Question: which biaxial strain in its plane gives GaIn3Se4 (single layer) a band gap of 1.501 eV, to within 0.030 eV? Runs with GPAW at the PBE level settle it. These calculations use structures relaxed with PBEsol. The possible settings are 0, +1, +2 and +4 %, and no others.

First result: 1.672 eV, at 0 %. With the first run at an extreme setting and its value too high, the search can only continue to one side. +1 % gives 1.503 eV. The target, 1.501 eV, is met within tolerance, and the search ends.